**Which biaxial strain in the (100) plane gives ZrHfS4 (C2/m) the right in-plane stress**

At which biaxial strain in the (100) plane does ZrHfS4 (C2/m) reach an in-plane stress of −0.87 GPa, within 0.20 GPa? We answer that by running PET-OMat-S+D3(BJ) calculations in UPET. We can only run it at -1, -0.5, +0.5 and +1 %, so those are the settings to pick from.

We start at +0.5 % and get 0.76 GPa. We know that more stretching needs more tensile stress. With the current value too high, the sensible next step is −1 %, and that gives −1.64 GPa. From a straight line through the last two runs, the target should be around −0.52 %. We run at −0.5 %, the nearest available setting, and get −0.80 GPa. That lands inside the tolerance around the target of −0.87 GPa, so we stop.